Target maximum zone-centre phonon frequency without LO shift: a search through crystals of space group R3m

Which of 14 crystals of space group R3m reaches a maximum zone-centre phonon frequency without LO shift of 220.8 cm⁻¹? A deviation of up to 20.0 cm⁻¹ is accepted. The candidates are calculated one after the other, using MACE-MPA-0 in MACE 0.3.16.

The mean nearest-neighbour distance of each candidate is known from earlier calculations. The values are listed below.

```
candidate,mean nearest-neighbour distance (Å)
NbSi4Ge4C,2.2583
TiTaNb2C3,2.1779
YAlO3,1.9777
ScTiO3,1.9530
Al4NiCu2,2.5817
Al2BiSb,2.7114
LaYCO,2.5341
ZnAu2Sn2Pb,2.8217
Hf4SeS7,2.5616
Fe2SbAsO6,1.9212
Hg2Pb2SeS3,2.7096
Mg2SeS,2.5100
Hf2NbCr2N5,2.1570
AgInTe2,2.7994
```

For crystals of space group R3m, earlier results link the mean nearest-neighbour distance to the maximum zone-centre phonon frequency without LO shift. A larger mean nearest-neighbour distance mostly means a lower maximum zone-centre phonon frequency without LO shift. Candidates are chosen accordingly.

Mg2SeS is calculated first. It gives 315.6 cm⁻¹. The value lies above the target. So the next candidate should have a larger mean nearest-neighbour distance. Hg2Pb2SeS3 is chosen, at 2.7096 Å. Its result is 229.2 cm⁻¹. The tolerance is met. This crystal is the result of the search.